Adjusting the mean nearest-neighbour distance of Si5GeN8 (Pm) by share of Si replaced by Sn

This section describes a search for the share of Si replaced by Sn that brings the mean nearest-neighbour distance of Si5GeN8 (Pm) to 1.74 Å, within 0.01 Å. All runs use PET-OMAD-S in UPET. Runs can be carried out at 0, 20, 60, 80 and 100 % only.

Starting at 80 %, the value obtained is 1.89 Å. The target has been exceeded. A second point is needed to determine the direction, so a run at 20 % follows, giving 1.77 Å. On a linear estimate from the last two runs, the target lies near 5 %. The closest setting available is 0 %, and the result there is 1.74 Å. The result at 0 %, 1.74 Å, lies within the tolerance, and the search ends after three runs.